## Finding the share of O replaced by Se that gives Na2O (antifluorite) a chosen bulk modulus

The question was at which share of O replaced by Se the bulk modulus of Na2O (antifluorite) reached 23 GPa, within 1 GPa. We answered it with PET-OMAD-S calculations in UPET. Runs were possible only at 0, 25, 75 and 100 %.

We started at 25 %. The result was 37 GPa. That was too high. One run did not show which way to go, so we tried 0 %. It gave 49 GPa. Fitting a straight line to the last two points gave about 54 %. At 75 %, the nearest available setting, the value was 27 GPa. A straight line through the last two runs reached the target at about 89 %. The nearest available setting was 100 %. It gave 23 GPa. With 23 GPa at 100 %, the target was met. In total we made four runs.

Here is the full record of runs, from first to last.

```
share replaced (%)  bulk modulus (GPa)
25                                  37
0                                   49
75                                  27
100                                 23
```